I search 10 crystals of space group P3m1 that contain selenium for a minimum direct gap of 0.437 eV, within 0.020 eV, calculating each candidate in turn with rVV10 in Quantum ESPRESSO 7.5. For each candidate, the mean nearest-neighbour distance from earlier calculations is:

| candidate | mean nearest-neighbour distance (Å) |
|---|---|
| HgPbSe2 | 2.783 |
| W2Te3Se | 2.714 |
| Sn2SeS3 | 2.651 |
| ScGe2SbSe5 | 2.774 |
| Zr2SeS3 | 2.610 |
| Al4TeSeS2 | 2.472 |
| Sc2Ge2Se2S3 | 2.676 |
| Zn2SeS | 2.391 |
| Sc3GeSbSe7 | 2.739 |
| W2Se3S | 2.526 |

For crystals of space group P3m1 that contain selenium, earlier results link a larger mean nearest-neighbour distance to a lower value of minimum direct gap in most cases. I pick candidates with this in mind. The search begins with W2Te3Se. Its minimum direct gap is 0.722 eV. The result is above the target. Next is HgPbSe2, with a larger mean nearest-neighbour distance of 2.783 Å, which gives 0.442 eV. With this crystal the search is complete after two runs.